### Which strain along [111] under uniaxial stress gives GaAs (zinc blende) the wanted mean nearest-neighbour distance

The question for GaAs (zinc blende) is which strain along [111] under uniaxial stress gives a mean nearest-neighbour distance of 2.4510 Å within 0.0006 Å. Runs with LDA in SIESTA 5.4.2 settle it. We can run the calculation at 0, +1.2, +2.4 and +3.6 %, but not at any other setting.

A first run at +1.2 % yields 2.4466 Å. So far the result is too low. It is known that stretching a crystal usually moves its atoms apart. This points to +2.4 % as the next setting, which yields 2.4495 Å. Going further in the same direction, the run at +3.6 % gives 2.4524 Å. No setting meets the tolerance. The target of 2.4510 Å lies between the results for +2.4 % and +3.6 %, which are neighbouring settings, but neither is close enough. The nearer one is +3.6 %, with 2.4524 Å. A straight line between the two results reaches the target at about +3.0 %.